Finding the biaxial strain in the (10-10) plane that gives AlGa2N3 (P3m1) its wanted in-plane stress

For AlGa2N3 (P3m1), we search for the biaxial strain in the (10-10) plane that yields an in-plane stress of −6.34 GPa within 0.60 GPa, running PET-MAD-S 1.6 calculations in UPET 0.3.1. We restrict the runs to -1.6, -0.8, +0.8 and +1.6 %, and no intermediate settings are computed.

The first run, at −0.8 %, gives −3.18 GPa. The value so far is too high. Since more stretching needs more tensile stress, the search moves to −1.6 %, which gives −6.53 GPa. The value now falls within the tolerance, which ends the search after two runs. An interpolation between the runs locates exactly −6.34 GPa near −1.555 %.